Target uniaxial stress for CdCu2 (P6_3/mmc): search over strain along [11-20] under uniaxial stress

The question for CdCu2 (P6_3/mmc) is which strain along [11-20] under uniaxial stress gives a uniaxial stress of 1.03 GPa within 0.20 GPa. Runs with PBEsol in VASP 6.6.1 settle it. The available runs cover -2, -1, +1 and +2 % and no other settings.

At −2 %, the first result is −1.86 GPa. So far the result is too low. It is known that more stretching needs more tensile stress. This points to −1 % as the next setting, which yields −0.95 GPa. The straight line through the last two results meets the target at roughly +1.2 %. Running at the nearest setting, +1 %, gives 1.04 GPa. With this, the target is met and the search is complete.

Every run described above appears in the following table, in order of execution.

```
strain (%)  uniaxial stress (GPa)
−2                          −1.86
−1                          −0.95
1                            1.04
```